### Matching a wanted effective hole mass among single layers

There are 14 single layers to choose from. We want one with an effective hole mass of 0.665 mₑ, give or take 0.100 mₑ. Each candidate is calculated in turn with r2SCAN+D3(BJ) in VASP 6.6.1.

Past calculations have worked out the minimum direct gap for each of these crystals. The table below collects them.

| candidate | minimum direct gap (eV) |
|---|---|
| MoSe2 | 1.57 |
| SnS2 | 2.23 |
| Bi3SbTe6 | 1.32 |
| YCl3 | 5.59 |
| SnO2 | 4.00 |
| SiS2 | 2.65 |
| Hf2TiS6 | 0.90 |
| AlIn2Se3 | 2.55 |
| SnSe2 | 1.46 |
| Hf2Sn2Se5S3 | 1.65 |
| TiPt2Se4S2 | 0.91 |
| ZrHf2Se2S4 | 1.31 |
| PtSn2S6 | 2.23 |
| ZnCdBr2Cl2 | 4.31 |

Among single layers, a larger minimum direct gap mostly goes with a larger effective hole mass, according to earlier results. The search uses this to pick the next candidate.

Hf2Sn2Se5S3 comes first. It gives 0.344 mₑ. To bring the value up, we need a larger minimum direct gap. SnS2 has 2.23 eV and gives 0.453 mₑ. That falls short. Next is SiS2, whose minimum direct gap is larger at 2.65 eV. The calculation yields 0.622 mₑ. This crystal is the one that was sought, and the search stops.